### Search among crystals of two elements for a target minimum direct gap

Among 9 crystals of two elements, I searched for one with a minimum direct gap within 0.2 eV of 3.6 eV, calculating the candidates one at a time with WC in ABINIT 10.8.3. For the structures I relied on a prior relaxation with PBEsol.

The mean atomic mass of each candidate is already known and is listed below.

\begin{tabular}{lrr}
\hline
candidate & structure & mean atomic mass (u) \\
\hline
SiO2 & P3\_221 & 20.0 \\
SiO2 & Fd-3m & 20.0 \\
Ga2O3 & R-3c & 37.5 \\
SnO2 & P3\_221 & 50.2 \\
CO2 & P3\_221 & 14.7 \\
GeO2 & P3\_221 & 34.9 \\
AgCl & rock salt & 71.7 \\
TiO2 & P3\_221 & 26.6 \\
Ge3N4 & P6\_3/m & 39.1 \\
\hline
\end{tabular}

For crystals of two elements, earlier results indicate that a higher mean atomic mass mostly goes with a smaller value of minimum direct gap, and I chose the candidates with this in mind.

A first run for Ge3N4 gives 2.1 eV. Too low, so I looked for a lower mean atomic mass and took TiO2 (26.6 u). The result is 3.5 eV. This crystal is the one I was looking for.